The task is to find the strain along a shortest lattice vector under uniaxial stress at which the minimum optical phonon frequency of GeSe (single layer) reaches 22 cm⁻¹, within 2 cm⁻¹. We answer this with PBEsol calculations in GPAW 26.7.0. You can pick from 0, +0.75, +1.5 and +2.25 %, and no other settings are possible for the runs.

Our starting point is 0 %, with a result of 71 cm⁻¹.

The first run used the setting at one end of the range, and its result was already too high. That leaves only the settings on one side, so the next run uses +0.75 %, which gives 60 cm⁻¹.

Since the last step went the right way without reaching the target, we try +1.5 %, further on, which gives 45 cm⁻¹.

The linear estimate from the last two runs is about +2.65 %. At +2.25 %, the nearest available setting, we get 21 cm⁻¹.

That falls within the tolerance, so the search is finished.